Which of the 16 crystals of two elements reaches an estimated Vickers hardness of 48.41 GPa, within 1.00 GPa? To answer this, GFN1-xTB calculations in tblite are run for one candidate at a time.

Earlier calculations give the volume per atom of each candidate, as listed below.

| candidate | volume per atom (Å³) |
|---|---|
| SiGe (Pm) | 23.09 |
| SiGe (P-6m2) | 23.18 |
| SiGe (Pmma) | 23.10 |
| Si5Sn (Imm2) | 23.26 |
| Si5Sn (C2/m) | 23.42 |
| GeC3 (P-4m2) | 8.62 |
| SiSn (P6_3mc) | 27.54 |
| Si5Sn (Cmc2_1) | 24.84 |
| AlP (R-3m) | 22.79 |
| AlAs (Pa-3) | 19.39 |
| Si9Sn (I-4) | 22.70 |
| SiC7 (P3m1) | 6.80 |
| Si7Sn (Amm2) | 22.97 |
| Si3Sn (Cmcm) | 24.23 |
| SiSn5 (P-3m1) | 31.91 |
| GeC (zinc blende) | 12.42 |

In earlier results for crystals of two elements, the estimated Vickers hardness is mostly lower where the volume per atom is larger. This is used to choose the next candidate.

A first calculation, for GeC, yields an estimated Vickers hardness of 16.39 GPa.

Since the result is below the target, the next candidate has a smaller volume per atom. The choice is SiC7 (6.80 Å³), which gives 47.97 GPa.

This crystal is the one the search was looking for, found after two runs.